For SrLi2HfGe2 (P-62m), the density depends on the biaxial strain in the (0001) plane. Runs with PBE in GPAW are used to find where it equals 5.68 g/cm³, within 0.01 g/cm³. Calculations can be run only at the settings -0.5, 0, +0.5 and +1 %.

Starting at +0.5 %, we obtain 5.71 g/cm³.

The value so far is too high. It is known that stretching a crystal usually lowers its density. The next setting is therefore +1 %, on the side this points to. It gives 5.68 g/cm³. This lies within the tolerance. The search ends here.